**Biaxial strain in the (0001) plane required for a target mean nearest-neighbour distance in BeTe (wurtzite)**

To find the biaxial strain in the (0001) plane giving BeTe (wurtzite) a mean nearest-neighbour distance of 2.392 Å (tolerance 0.003 Å), a series of PBE calculations was run in VASP 6.6.1. Runs are limited to -3.6, -2.4, -1.2 and 0 %.

A first calculation at 0 % yields 2.451 Å. The current result is too high. Since stretching a crystal usually moves its atoms apart, the next run uses -1.2 %, on the side this indicates. It gives 2.431 Å. A linear estimate from the last two points puts the target near -3.5 %. The run at -3.6 %, the closest available setting, gives 2.392 Å. The deviation from the target is within the tolerance, which ends the search.

All runs are summarised below in the order of execution.

```
strain (%)  mean nearest-neighbour distance (Å)
0                                         2.451
-1.2                                      2.431
-3.6                                      2.392
```